Finding the pressure that gives Ba2SnPbO6 (P4/mmm) a chosen lattice parameter c

Using SevenNet with SevenNet-0, we search for the pressure at which Ba2SnPbO6 (P4/mmm) reaches a lattice parameter c of 8.288 Å, within 0.010 Å. Calculations are available only at the following settings: 0, 4, 8 and 12 GPa.

Our starting point is 0 GPa, which gives 8.535 Å. The value so far is too high. Since pressure usually shortens the lattice parameters, the next setting should lie on the side this indicates, so we try 8 GPa. It gives 8.358 Å. A linear estimate from the last two runs puts the target at about 11.2 GPa. The nearest setting we can use is 12 GPa, and it gives 8.288 Å. This lies close enough to the target, and we stop here.